The question considered here is the share of Cd replaced by Zn at which CdCN2 (R-3m) attains a maximum zone-centre vibration frequency of 2043.6 cm⁻¹, with a tolerance of 1.0 cm⁻¹. Calculations with r2SCAN, carried out in the unnamed plane-wave code, are used to answer it. Calculations are available only at 0, 33.3, 66.7 and 100 %.

A first calculation at 100 % yields 2072.2 cm⁻¹. A value that is too high at the very edge of the range leaves only one direction open. Accordingly, 33.3 % is tried next, with a result of 2049.1 cm⁻¹. The last step moved the value in the right direction but not far enough. The next run is at 0 %, further along, and gives 2043.2 cm⁻¹. This lies within the tolerance, and no further runs are required. If interpolated between the runs, a value of exactly 2043.6 cm⁻¹ is obtained at approximately 2.3 %.

A complete list of the runs, in the order in which they were made, is given in the table below.

```
share replaced (%)  max. vibration at Γ (cm⁻¹)
100                                     2072.2
33.3                                    2049.1
0                                       2043.2
```